Search among crystals of space group P4/nmm for a given maximum zone-centre phonon frequency without LO shift

Which of these 12 crystals of space group P4/nmm reaches a maximum zone-centre phonon frequency without LO shift of 442.86 cm⁻¹ within 20.00 cm⁻¹? Running them in turn with SevenNet-l3i5 in SevenNet. Volume per atom of the candidates, from earlier calculations:

```
candidate   volume per atom (Å³)
Pt2Sb                     18.748
MgGaN                     13.243
NbCrC                     11.921
CaGaC                     18.123
AgBiTeO                   21.787
NaMgSb                    27.825
ThBiSe                    28.667
ThAsSe                    24.505
TiAu                      17.231
AlFe2Co4Si                11.366
CaGaO                     16.173
ThSbSe                    26.987
```

Earlier results on crystals of space group P4/nmm: as the volume per atom rises, the maximum zone-centre phonon frequency without LO shift mostly falls. A larger volume per atom usually means a lower maximum zone-centre phonon frequency without LO shift. This guides which candidate to try.

Started with ThAsSe. Got 176.87 cm⁻¹. Under target, so smaller volume per atom next. Candidate CaGaO, volume per atom 16.173 Å³. Result: 446.65 cm⁻¹. That matches the target of 442.86 cm⁻¹. This is the crystal we looked for.